### Adjusting the band gap of NiIBr (single layer) by biaxial strain in its plane

The biaxial strain in its plane is varied until the band gap of NiIBr (single layer) equals 0.67 eV to within 0.02 eV. Each run is a calculation with PBE in SIESTA. The set of admissible settings is restricted to 0, +1, +2 and +4 %.

Starting at +1 %, the value obtained is 0.54 eV. Being below the target, this result calls for a second run to show the direction of change. At +2 %, the value is 0.60 eV. The straight line through the two latest results crosses the target at about +3.2 %. Accordingly, the next run is made at +4 %, the closest available setting. It gives 0.71 eV. No available setting reproduces 0.67 eV within the tolerance. The neighbouring settings +2 % and +4 % bracket the target, and the better of them, +4 %, gives 0.71 eV. A straight line through both results reaches the target at approximately +3.3 %.